Among 11 crystals of four elements, the aim is one with an effective hole mass of 1.786 mₑ, within 0.060 mₑ. Candidates are calculated one after another with PBE in VASP.

For each candidate, the band gap is known from previous calculations:

```
candidate           band gap (eV)
Y2ScInN4 (Cmme)             0.817
Ca2NiWO6 (I4/m)             0.720
Al4GaBN6 (P3m1)             3.422
AlIn4AsP4 (Cm)              0.573
ScGaAu2S4 (P-3m1)           0.807
Al3In3As4P2 (C222)          0.795
Sc2ZrPbO6 (Pmn2_1)          3.058
SrTi2PbO6 (Cmcm)            1.531
YSc2BiO6 (P-3m1)            1.464
YScBN3 (Pm)                 0.881
ZrTiGeO6 (P3m1)             1.568
```

The choice of candidates rests on earlier results for crystals of four elements: those with a larger band gap mostly have a larger effective hole mass.

1. The search begins with Ca2NiWO6, whose effective hole mass is 0.736 mₑ.
2. The value is too low, so a larger band gap is needed. Sc2ZrPbO6, at 3.058 eV, gives 1.954 mₑ.
3. Too high. I moved to a smaller band gap with ZrTiGeO6 (1.568 eV), which gives 0.959 mₑ.

The search is done and did not find the crystal. Judging from the rule and the three runs made, it should have a band gap between 1.568 eV and 3.058 eV, and none of the candidates not yet tried lies between those values. Of what was computed, Sc2ZrPbO6 came closest at 1.954 mₑ.